## Strain along [001] under uniaxial stress required for a given transverse strain in Mg2SiGeN4 (Pc)

The aim is the strain along [001] under uniaxial stress giving Mg2SiGeN4 (Pc) a transverse strain of 0.404 %, within 0.040 %, found by SevenNet-l3i5 calculations in SevenNet. The computed data cover only the settings -1.5, -0.75, +0.75 and +1.5 %.

A first calculation at +1.5 % yields -0.394 %. It is known that a crystal that is stretched in one direction usually shrinks across it. As the value obtained so far is too low, -0.75 % is chosen next and yields 0.201 %.

A straight line through the last two runs reaches the target at about -1.52 %, and the nearest available setting, -1.5 %, gives 0.406 %. As this lies within the tolerance, no further runs are needed. The search took three runs.